Task: find which of 13 crystals of space group P-43m that contain nitrogen has a Grüneisen parameter of 0.84, within 0.01. The Grüneisen parameter is calculated for one candidate at a time with PBEsol in VASP. From earlier calculations, the candidates have the following values of bulk modulus:

| candidate | bulk modulus (GPa) |
|---|---|
| B4AsN3 | 269.60 |
| In4PN3 | 109.56 |
| Ga3BN4 | 223.71 |
| B4As3N | 169.34 |
| Ga4AsN3 | 136.37 |
| In4AsN3 | 103.74 |
| Ga4SbN3 | 118.32 |
| InB3N4 | 277.54 |
| In3BN4 | 172.47 |
| AlB3N4 | 317.29 |
| In4P3N | 77.46 |
| Ga4As3N | 84.09 |
| Al3BN4 | 231.97 |

In earlier results on crystals of space group P-43m that contain nitrogen, bulk moduli and Grüneisen parameters mostly rise together, a higher bulk modulus going with a larger Grüneisen parameter. The search relies on this.

1. Run 1: B4As3N, giving 0.96.
2. Since the value is too high, the next candidate is Ga4SbN3, whose bulk modulus is lower (118.32 GPa). Result: 1.02.
3. Ga4SbN3 runs against the heuristic: its result lies further from the target. Other factors than bulk modulus matter, so the search continues. Since the value is too high, the next candidate is Ga4As3N, whose bulk modulus is lower (84.09 GPa). Result: 0.84.

This crystal is the match, found after three runs.